Searching among films with (10-10) faces for a given surface energy

The task is to find, among 15 films with (10-10) faces, a crystal whose surface energy is 1.98 J/m², with a tolerance of 0.10 J/m². Each candidate is calculated in turn using PBE in GPAW.

The table below lists the mean nearest-neighbour distance of each candidate, taken from earlier calculations.

| candidate | crystal structure | film | mean nearest-neighbour distance (Å) |
|---|---|---|---|
| GaSb(10-10) | wurtzite | 15.2 Å | 2.6643 |
| CoSn(10-10) | P6/mmm | 15.3 Å | 2.5782 |
| GaInS3(10-10) | R32 | 5.6 Å | 2.3245 |
| ScInS3(10-10) | P6_3/mmc | 3.6 Å | 2.5225 |
| LiCl(10-10) | wurtzite | 3.4 Å | 2.2842 |
| PdTe2(10-10) | CdI2 type | 7.1 Å | 2.6657 |
| ZrTaB2(10-10) | R-3m | 3.9 Å | 2.1812 |
| TiVC2(10-10) | R-3m | 5.2 Å | 1.9388 |
| BaLiBi(10-10) | P-62m | 21.8 Å | 3.2698 |
| Al6Cu2Ru(10-10) | P-3m1 | 14.1 Å | 2.4814 |
| AlN(10-10) | wurtzite | 13.6 Å | 1.8641 |
| ZrN(10-10) | NiAs type | 11.1 Å | 2.2548 |
| ZnTe(10-10) | wurtzite | 11.3 Å | 2.6175 |
| Ta2VC3(10-10) | P-3m1 | 8.1 Å | 2.0398 |
| NbC(10-10) | P6_3/mmc | 9.6 Å | 2.1113 |

For films with (10-10) faces, previous results indicate that the surface energy is mostly lower where the mean nearest-neighbour distance is larger. The search makes use of this when choosing the next crystal.

We start with ZnTe(10-10). Its surface energy is 0.22 J/m². That is too low, so the next candidate is a crystal with a smaller mean nearest-neighbour distance: NbC(10-10), whose mean nearest-neighbour distance is 2.1113 Å. It gives 2.02 J/m². Since this agrees with 1.98 J/m², the crystal sought has been found, after two runs.